Suppose we need the pressure of Ge (diamond) to be -1.8 GPa, to within 0.3 GPa. At which isotropic strain does that happen? Calculations with PBE in the unnamed code can tell us. For this question, the allowed settings are -3, -2.5, -2, -1.5, -1, -0.5, +0.5, +1, +1.5, +2, +2.5 and +3 %. A run at any other setting is not possible.

To begin, a run at -2.5 % yields 5.4 GPa.

So far the value is too high. Since compressing the lattice raises the pressure, the next setting should lie on the side this points to, so we try +1 %. It gives -1.6 GPa.

Here the result matches the target of -1.8 GPa within the tolerance, and the search ends.